For YScAl2N4 (Pmm2), the biaxial strain in the (001) plane is sought at which its minimum direct gap comes to 0.768 eV, within 0.020 eV, by means of PBE calculations performed with GPAW 26.7.0. Calculations are available only at -3, -2, -1 and 0 %, so the answer can be given only in terms of these settings.

A first calculation at -1 % gives a value of 0.871 eV. This value is above the target, and to find out which way to proceed a second run is made at -2 %, which gives 0.757 eV. No further calculation is required, as this result already lies within the tolerance.